Sought here is a crystal among 11 crystals of space group C2/m that contain tin with a bulk modulus of 59 GPa, within 7 GPa. Values come from PBEsol in VASP 6.6.1, one candidate at a time.

From earlier calculations, each candidate has a known mean nearest-neighbour distance:

```
candidate  mean nearest-neighbour distance (Å)
GeSn                                     2.735
Na2ZnSnO4                                2.166
Sr4TiSnO8                                2.108
Si2GeSnO8                                1.825
BaSn2PbS4                                2.857
HfTiSn2O8                                2.004
Zn2GeSnO6                                1.915
CdCu2SnO4                                1.912
GeSn3O8                                  1.968
SiGe2SnO8                                1.845
Sc2Sn2O7                                 1.973
```

The choice is guided by earlier results for crystals of space group C2/m that contain tin: where the mean nearest-neighbour distance is larger, the bulk modulus is mostly lower.

1. For CdCu2SnO4, the first candidate, the bulk modulus is 122 GPa.
2. That is too high, so a crystal with a larger mean nearest-neighbour distance is next: Sr4TiSnO8, whose mean nearest-neighbour distance is 2.108 Å. It gives 128 GPa.
3. Against expectation, Sr4TiSnO8 lands further from the target. Clearly mean nearest-neighbour distance alone does not decide, and the search continues. Since the result exceeds the target, Na2ZnSnO4 follows, with a larger mean nearest-neighbour distance of 2.166 Å, and yields 109 GPa.
4. Above target, so the search moves to a larger mean nearest-neighbour distance: GeSn at 2.735 Å gives 64 GPa.

GeSn meets the target of 59 GPa with 64 GPa, after four runs.